## A worked example: the minimum direct gap of La2GeBr2 (single layer) as a function of the biaxial strain in its plane

Suppose we need the minimum direct gap of La2GeBr2 (single layer) to be 0.42 eV, to within 0.01 eV. At which biaxial strain in its plane does that happen? Calculations with PBEsol in PySCF can tell us. As a preparation step, all crystal structures were relaxed with r2SCAN. For this question, the allowed settings are 0, +0.8, +1.6 and +2.4 %. A run at any other setting is not possible.

Starting at 0 %, the result is 0.34 eV. Because we started at an extreme setting and the result was too low, there is only one direction left to go. Next comes +0.8 %, which gives 0.40 eV. The last step went the right way but not far enough, so we go further, to +1.6 %. This gives 0.46 eV. Neighbouring settings +0.8 % and +1.6 % bracket the target of 0.42 eV, yet neither comes within the tolerance, so no setting works here. Of the two, +0.8 % comes closest, giving 0.40 eV. Drawing a straight line between the two results, we would reach the target at about +1.07 %.